Which of 9 crystals that contain cadmium has a volume per atom of 20.28 Å³, within 0.40 Å³? I calculate the volume per atom one candidate at a time with PBEsol in VASP. The mean atomic mass is already known for each candidate, as listed below.

| candidate | mean atomic mass (u) |
|---|---|
| CdSe (NiAs type) | 95.7 |
| CdSe (P6_3mc) | 95.7 |
| CdS (NiAs type) | 72.2 |
| CdS (P6_3/mmc) | 72.2 |
| CdSiSb2 (P-4m2) | 96.0 |
| RbCdI3 (cubic perovskite) | 115.7 |
| CdH2 (I4_1/amd) | 38.1 |
| CdSe (P2_1) | 95.7 |
| CdSe (I-4m2) | 95.7 |

I rely on a trend from earlier results for crystals that contain cadmium: those whose mean atomic mass is higher mostly have a volume per atom that is larger.

I start with CdSe (P2_1), which gives 28.31 Å³. The result is above the target. Next is CdS (NiAs type), whose mean atomic mass is lower at 72.2 u. It gives 20.11 Å³. This crystal fits the requirement. Search complete.